To find the pressure at which CdS (wurtzite) had a lattice parameter c of 6.786 Å, within 0.007 Å, a series of PBE calculations was run in Quantum ESPRESSO 7.5. Runs were possible at 0, 1, 2, 3 and 4 GPa and at no intermediate or further settings.

At 0 GPa, the first run gave 6.830 Å. At this stage the result was too high. It is known that pressure usually shortens the lattice parameters, so the search moved to 2 GPa. There the value was 6.753 Å.

Drawing a straight line through the last two results placed the target near 1.1 GPa. The closest setting available was 1 GPa, and it gave 6.790 Å. With 6.790 Å at 1 GPa, the target was met, after three runs.